The question was at which biaxial strain in the (0001) plane the maximum atomic spin moment of ZrMn6Al3As3 (P-6m2) came to 2.03 μB, within 0.01 μB. This was answered by PBEsol calculations in Quantum ESPRESSO. We could run the calculations at 0, +1.5, +3 and +4.5 %, and at no other settings.

Run 1 was made at 0 % and gave 1.98 μB.

The result of the first run, made at an end of the range of settings, was too low. That left only the settings on one side. +3 % was tried next and gave 2.06 μB.

From a straight line through the last two points, the target lay at about +1.9 %. At +1.5 %, the nearest available setting, the result was 2.03 μB.

The search ended here, since the result was inside the tolerance. Total: three runs.